# Working out the biaxial strain in the (001) plane needed for a given density in Y2Mn2O7 (Fd-3m)

The question was at which biaxial strain in the (001) plane the density of Y2Mn2O7 (Fd-3m) would reach 5.602 g/cm³, within 0.010 g/cm³, and we answered it with PBEsol calculations in VASP. Only the settings -1.5, -0.75, 0, +0.75 and +1.5 % are admissible for the calculations.

To begin with we ran at −1.5 %, and the result was 5.651 g/cm³. At this point the value was too high. We knew that stretching a crystal usually lowers its density, so we moved to 0 %, which gave 5.548 g/cm³. From the last two runs, a linear estimate gave about −0.79 %. We could not run exactly there, so we took −0.75 % and got 5.599 g/cm³. So we had hit the target within the tolerance and stopped.

To keep track, we put all of those runs into one table, in the order we ran them.

```
strain (%)  density (g/cm³)
−1.5                  5.651
0                     5.548
−0.75                 5.599
```